For AlGaO3 (R-3), the band gap is to be brought to 2.05 eV within 0.10 eV by choosing the share of Al replaced by In. Runs use r2SCAN in VASP. The structures used here were relaxed in advance at the PBE level. Calculations are limited to 0, 25, 50, 75 and 100 %.

First run at 0 %: the result is 4.56 eV. 50 % comes next and gives 3.12 eV. The opening run, made at the end of the range, came out too high, which left only one direction to search.

That moved towards the target without reaching it, so the next run goes further, to 75 %. It gives 2.51 eV. Drawing a straight line through the last two results puts the target near 94 %. At 100 %, the nearest available, the value is 2.10 eV. That meets the target of 2.05 eV within the tolerance, so no further runs are needed.